In this example we search 10 crystals of two elements for an effective hole mass of 2.0 mₑ, allowing 0.1 mₑ, and we calculate the effective hole mass of one candidate at a time with TPSS in Quantum ESPRESSO. Before these calculations were made, the crystal structures had been relaxed with a different method, PBEsol.

The table below gives the band gap of every candidate, taken from earlier calculations.

| candidate | structure | band gap (eV) |
|---|---|---|
| BeS | wurtzite | 3.78 |
| ZnS | wurtzite | 2.49 |
| NaH | rock salt | 4.22 |
| CuBr | wurtzite | 0.78 |
| CaF2 | fluorite | 7.96 |
| MgS | wurtzite | 3.72 |
| MgS | rock salt | 3.22 |
| CuCl | wurtzite | 0.86 |
| SiC | zinc blende | 1.48 |
| BP | zinc blende | 1.37 |

For crystals of two elements, earlier results suggest that the band gap and the effective hole mass tend to rise together: a larger band gap mostly comes with a larger effective hole mass. This helps us choose among the candidates.

The search opens with BeS, whose calculated effective hole mass is 0.6 mₑ. Since the value is too low, the search turns to a larger band gap, choosing CaF2 (7.96 eV). It gives 2.0 mₑ. With this result inside the tolerance, we have found the crystal we were looking for.